At what strain along [001] under uniaxial stress does the uniaxial stress of TaNb3CN3 (Pmm2) come to −4.67 GPa, give or take 0.50 GPa? This search answers the question with PBEsol calculations run in VASP 6.6.1. Runs are available at -1, -0.5, +0.5 and +1 % and at no other settings.

We begin at +0.5 % and obtain 2.31 GPa. The value obtained so far is too high. Since more stretching needs more tensile stress, the next run uses −0.5 %, which gives −2.39 GPa. A straight line through the last two runs reaches the target at about −0.99 %. The nearest available setting is −1 %, which gives −4.86 GPa. The run at −1 % gives −4.86 GPa, which meets the target of −4.67 GPa. The search took three runs.

Each of the runs above appears in the table below, in the order it was made.

```
strain (%)  uniaxial stress (GPa)
0.5                          2.31
−0.5                        −2.39
−1                          −4.86
```